Adjusting pressure to reach a target density in MgCdNF (P3m1)

For MgCdNF (P3m1), the question is which pressure gives a density of 4.683 g/cm³, with a tolerance of 0.020 g/cm³. The runs use PBE+D3(BJ) in GPAW 26.7.0. Calculations are available only at 0, 1.5, 3 and 6 GPa.

The calculation at 0 GPa, the first in the series, gives 4.603 g/cm³.

The value found up to this point is too low. Pressure raises the density, so the search moves to 3 GPa, where the result is 4.770 g/cm³.

By a linear estimate from the last two runs, the target lies at about 1.4 GPa. The closest setting that can be used is 1.5 GPa, and it gives 4.689 g/cm³.

The target is reached within the tolerance, and the search finishes here.